**Selecting from crystals that contain zinc on the basis of degree of spin polarisation near the Fermi level**

One at a time, 8 crystals that contain zinc are calculated with PBEsol in the unnamed plane-wave code until one shows a degree of spin polarisation near the Fermi level of 32.78 %, within 1.00 %. The volume per atom of each candidate is known from earlier calculations and is listed below.

```
candidate,volume per atom (Å³)
Sr2Mn2ZnSb3 (I4mm),25.462
Sr2Mn2ZnAs3 (I4mm),21.450
ZnFeO2 (P4/mmm),9.748
Zn3CuO4 (Cm),11.661
EuZn2AlPt (Imm2),18.746
Sr2Mn2ZnPb3 (I4mm),27.426
Sr2Mn2ZnSn3 (I4mm),25.735
Sr2Mn2ZnBi3 (I4mm),27.425
```

Earlier results for crystals that contain zinc show that those with a larger volume per atom mostly have a lower degree of spin polarisation near the Fermi level, which guides the choice among these candidates.

To begin with, Sr2Mn2ZnAs3 is calculated and yields 45.39 %. With the result above the target, Sr2Mn2ZnSn3 is chosen for its larger volume per atom of 25.735 Å³. It gives 32.86 %. Since this is within the tolerance of the target value, this crystal is the one that was looked for, found after two runs.